At which thickness of a film with (111) faces does the minimum direct gap of Cs2GeCl6 (Fm-3m) come to 2.251 eV, within 0.020 eV? We answer this with PBE calculations in PySCF 2.15.1. Structures come from an earlier relaxation with LDA. Calculations can be run at 5.7, 11.4, 17.1 and 22.8 Å and at no other settings.

At 22.8 Å, the first run gives 2.112 eV. Result of the first run: too low, at the end of the range of settings. The search therefore continues on the one remaining side, with 11.4 Å, which gives 2.243 eV. The run at 11.4 Å gives 2.243 eV, which meets the target. The search ends after two runs.